Calculations with CHGNet 0.3.0+D3(BJ) in the chgnet package are used to find the pressure at which the density of SnC (P6_3mc) equals 6.81 g/cm³ to within 0.04 g/cm³. Within this work, runs are possible at 0, 3, 6 and 12 GPa and at no other settings.

Starting at 0 GPa, the calculation gives 6.73 g/cm³. It is known that pressure raises the density. With the present value too low, the next run therefore uses 6 GPa, which yields 7.02 g/cm³. Linear estimation from the last two runs gives about 1.7 GPa. Of the available settings, 3 GPa lies nearest, and it yields 6.92 g/cm³. The search ends without a match. Between 0 GPa and 3 GPa, which are neighbours among the available settings, the result passes the target of 6.81 g/cm³, yet both values stay outside the tolerance. Of the two, 0 GPa comes closest, at 6.73 g/cm³, and linear interpolation places the target near 1.3 GPa.